In this example we have 10 crystals that contain molybdenum and want to find one whose formation energy is −0.509 eV/atom, within 0.020 eV/atom. The formation energy is calculated for one candidate at a time, using rev-vdW-DF2 in VASP.

For each candidate we also know the volume per atom from previous calculations. These values are collected in the following table.

| candidate | structure | volume per atom (Å³) |
|---|---|---|
| MoGeSnC | R3m | 18.091 |
| NbWMo2S8 | Pmm2 | 18.128 |
| ReMo3S8 | Imm2 | 17.750 |
| WMo3O12 | Amm2 | 12.725 |
| TiWMo2S8 | Pmm2 | 18.014 |
| ReMoS4 | Cc | 17.654 |
| WMoS6 | P4cc | 23.962 |
| WMoTeS3 | P3m1 | 19.558 |
| MoS2 | P6_3/mmc | 17.840 |
| ReMoSe2S2 | P3m1 | 18.843 |

A helpful pattern comes from earlier results for crystals that contain molybdenum: when the volume per atom is larger, the formation energy is mostly higher too. We use this to decide where to look.

The first candidate is MoGeSnC, and the calculation gives a formation energy of 0.550 eV/atom. The result is too high. Following our rule, we turn to WMo3O12, which has a smaller volume per atom of 12.725 Å³, and obtain −2.103 eV/atom. This is too low, so we next try a crystal with a larger volume per atom: TiWMo2S8, whose volume per atom is 18.014 Å³. It gives −1.058 eV/atom. At this point the search has come to an end without a match. Judging from the results so far and the rule that guided the search, the crystal we are looking for should have a volume per atom between 18.014 Å³ and 18.091 Å³. However, none of the candidates we have not yet tried falls in that range, so there is nothing left to test. The closest result we obtained was that of TiWMo2S8, at −1.058 eV/atom, after three runs in total.